**Search over strain along [0001] under uniaxial stress for a target volume per atom of Mg2SiSnO6 (R3)**

Target: volume per atom of Mg2SiSnO6 (R3) equal to 10.535 Å³ (tolerance 0.020 Å³). Varied: strain along [0001] under uniaxial stress. Method: rigid-ion Morse, LAMMPS 22 Jul 2025. The permitted settings are -3, -1.5, 0, +1.5 and +3 %. No other values can be requested.

Starting value: 10.216 Å³ at -1.5 %.

The current value is too low. Since stretching a crystal usually gives it more volume, the next setting is 0 %, which gives 10.318 Å³.

Fitting a straight line to the last two results puts the target near +3.2 %. The run at +3 %, the closest available setting, gives 10.537 Å³.

This is within the tolerance, and the search ends.